**Candidates among crystals of space group Pm for a wanted minimum direct gap**

The target was a minimum direct gap of 0.84 eV, within 0.05 eV. The candidates were 12 crystals of space group Pm. I calculated one at a time, with r2SCAN in VASP 6.6.1. Below is what earlier calculations give for the formation energy of each candidate.

| candidate | formation energy (eV/atom) |
|---|---|
| Ga2In2AsP3 | −0.3820 |
| Al2In2SbAs3 | −0.4162 |
| Al4Ga2As3P3 | −0.6131 |
| Ga3In2B3N8 | −0.3084 |
| NaAuH2S2 | −0.3949 |
| Zn7HgTe8 | −0.5123 |
| Si4Ge11Sn | 0.0441 |
| Sc3Ga3In2N8 | −0.9415 |
| ZnCd3Te4 | −0.5508 |
| Mg3Zn2CdTe6 | −0.7931 |
| MgCdPb2O4 | −1.5673 |
| TiSi2GeO8 | −2.7210 |

The choice follows a trend seen for crystals of space group Pm: where the formation energy is higher, the minimum direct gap is mostly smaller. First up was Ga2In2AsP3. The result was 0.65 eV. Too low. Next was Al4Ga2As3P3, with a lower formation energy of −0.6131 eV/atom. The result was 1.73 eV. A straight line through the two latest results hits the target at a formation energy of about −0.4227 eV/atom. The best match left is Al2In2SbAs3, at −0.4162 eV/atom, and it gave 0.83 eV. This one fits, so I stopped here.